The volume per atom of BaZrO3 (cubic perovskite) depends on the biaxial strain in the (110) plane. We look for the biaxial strain in the (110) plane at which it equals 14.863 Å³, within 0.030 Å³. All runs use PBEsol in Quantum ESPRESSO. The allowed settings are -1, 0, +1 and +2 %, and no others.

At +2 %, the calculation gives 15.045 Å³.

Physics helps here: stretching a crystal usually gives it more volume. The current value is too high. So we move to +1 %. Its result is 14.852 Å³.

This lies within the tolerance, so we are done.

If we interpolate between the runs, the exact value 14.863 Å³ lies at roughly +1.06 %.